I look among 15 films with (10-10) faces for one with an ionisation energy of 6.54 eV within 0.10 eV, calculating each candidate in turn with HSE06@PBE in GPAW 26.7.0. I used structures that had been relaxed beforehand with PBE.

Earlier calculations provide the band gap for each candidate, as follows.

| candidate | crystal structure | film | band gap (eV) |
|---|---|---|---|
| ZnSe(10-10) | wurtzite | 3.5 Å | 3.2 |
| Zn2SeS(10-10) | P6_3mc | 10.3 Å | 2.6 |
| GaN(10-10) | wurtzite | 13.9 Å | 2.7 |
| Mg3Cd3Te2SeS3(10-10) | P31m | 19.5 Å | 2.2 |
| GaInS3(10-10) | R32 | 7.4 Å | 2.2 |
| AlInS3(10-10) | R-3 | 5.5 Å | 2.8 |
| AlGa2In3N6(10-10) | P31m | 5.1 Å | 1.6 |
| Ga5InAs3P3(10-10) | P31m | 18.1 Å | 1.6 |
| In2AsN(10-10) | – | 8 Å, N at the surface | 0.6 |
| ZnO(10-10) | – | 11 Å, Zn at the surface | 2.5 |
| CaLiAs(10-10) | P-62m | 12.4 Å | 1.4 |
| GaIn5P6(10-10) | P31m | 6.2 Å | 1.8 |
| SiSnC2(10-10) | P6_3mc | 5.8 Å | 1.1 |
| LiZnSb(10-10) | P6_3mc | 15.5 Å | 0.8 |
| Mg2Zn3SnSe3S3(10-10) | P31m | 6.0 Å | 1.9 |

Earlier results for films with (10-10) faces show that those with a larger band gap mostly have a higher ionisation energy. I used this to choose among the candidates.

For LiZnSb(10-10), the first candidate, I get 4.52 eV. Since the value is below the target, I choose Mg3Cd3Te2SeS3(10-10), whose band gap is larger at 2.2 eV. Its result is 6.40 eV. Too low, so next comes Zn2SeS(10-10) with a larger band gap of 2.6 eV, giving 6.28 eV. The result for Zn2SeS(10-10) moved away from the target, against the rule of thumb, so the band gap is not all that counts. I continue the search. Since the value is below the target, I choose AlInS3(10-10), whose band gap is larger at 2.8 eV. Its result is 7.10 eV. A linear estimate from the last two results points to a band gap near 2.7 eV. The closest remaining candidate is GaN(10-10), at 2.7 eV, which gives 6.53 eV. With this result, the search is complete. This is the crystal I was after.